Finding the pressure that gives Li2TaNbO6 (R3) a chosen band gap

At which pressure does the band gap of Li2TaNbO6 (R3) reach 3.53 eV, within 0.01 eV? We answer this with PBEsol calculations in the unnamed plane-wave code. Our calculations admit no settings other than 0, 2, 4, 6 and 8 GPa.

The first run, at 4 GPa, gives 3.62 eV. The result lies above the target. Since a single run does not show the direction, we try 2 GPa next and obtain 3.58 eV.

The last two runs, joined by a straight line, point to roughly -0.5 GPa. We choose 0 GPa, the nearest available setting, and find 3.54 eV. With this value inside the tolerance, the search stops. It takes three runs in all.